# Crystals that contain scandium with a chosen density

Target: a density of 6.38 g/cm³, within 0.10 g/cm³. Candidates: 14 crystals that contain scandium. Method: PBEsol in VASP 6.6.1, one calculation at a time.

Known beforehand: the mean atomic mass of every candidate.

```
candidate     structure  mean atomic mass (u)
Sc3AlN4            Pmmm                 27.23
SrScSi4           I-4m2                 40.82
LuScAl2O6            R3                 36.99
Sc4AlGaIn2N8       Fmm2                 38.64
ScZr2AgO6         I-42m                 43.13
ScSnSbS4          I-4m2                 59.10
ScMnC2             R-3m                 30.98
LuScGaN3           I4mm                 55.28
LaSc2BiO6        P4/mmm                 53.38
LuScAl2O6        P4/mmm                 36.99
YSc3Al2N6            Pm                 30.15
MgSc2ZnAl2O8       Imm2                 25.83
Sc2Ni2SnSe          R3m                 67.50
ScH3C3O6            R3m                 13.85
```

Earlier results for crystals that contain scandium show a trend. Those with a higher mean atomic mass mostly have a higher density. This guides the choice. First candidate: ScSnSbS4, giving 4.29 g/cm³. Too low. Next comes a crystal with a higher mean atomic mass, Sc2Ni2SnSe (67.50 u). Result: 6.41 g/cm³. This crystal matches the target 6.38 g/cm³. The search stops after two runs.